Which pressure gives MgHgH3F (Amm2) the wanted band gap

Finding the pressure at which the band gap of MgHgH3F (Amm2) is 1.43 eV, within 0.01 eV, took several GLLB-SC calculations in GPAW 26.7.0, which I describe below. For the structures, I took the ones previously relaxed with PBEsol. Bear in mind that the calculations can be set up at 0, 2, 4 and 8 GPa and at no other settings.

To begin with I tried 0 GPa, which gave 1.17 eV. With the first run at the very end of the range and its value too low, there was just one direction left to go. 2 GPa came next and gave 1.22 eV. The last two runs, joined by a straight line, point to about 10.4 GPa. I ran the nearest setting available, 8 GPa, which came out at 1.42 eV. Since this lies within the tolerance, the search was complete after three runs.